**Which strain along [001] under uniaxial stress gives the wanted uniaxial stress for ZnCdSeS (Pmm2)**

I want the strain along [001] under uniaxial stress at which the uniaxial stress of ZnCdSeS (Pmm2) reaches 0.3 GPa, within 0.1 GPa. I calculate it with PBE in VASP 6.6.1. I can only run the calculation at -1.6, -0.8, +0.8 and +1.6 %.

At +1.6 % the result is 0.6 GPa.

I need to correct a value that is too high. Given that more stretching needs more tensile stress, the setting to try is -0.8 %. It yields -0.3 GPa.

Drawing a straight line through the last two results, I expect the target at about +0.80 %. At +0.8 %, the nearest setting, the result is 0.3 GPa.

This result is within the tolerance, so no further runs are needed.

For reference, I list the runs above in chronological order.

| strain (%) | uniaxial stress (GPa) |
|---|---|
| 1.6 | 0.6 |
| -0.8 | -0.3 |
| 0.8 | 0.3 |